Choice of pressure for a target minimum direct gap in HfWO5 (Pmn2_1)

For HfWO5 (Pmn2_1) I look for the pressure that brings the minimum direct gap to 0.945 eV within 0.004 eV. The runs are TPSS calculations done in VASP. Only the settings 0, 4, 8 and 16 GPa are open to calculation.

A first calculation at 8 GPa yields 0.878 eV.

This lies too low, but from one point I cannot tell which way the setting should move. A second run at 16 GPa gives 0.857 eV.

That moved away from the target. I go to the other side, to 0 GPa, and get 0.943 eV.

The result falls inside the tolerance, and I stop the search at this point.

For reference, here are all the runs described so far, in the order they were made.

| pressure (GPa) | minimum direct gap (eV) |
|---|---|
| 8 | 0.878 |
| 16 | 0.857 |
| 0 | 0.943 |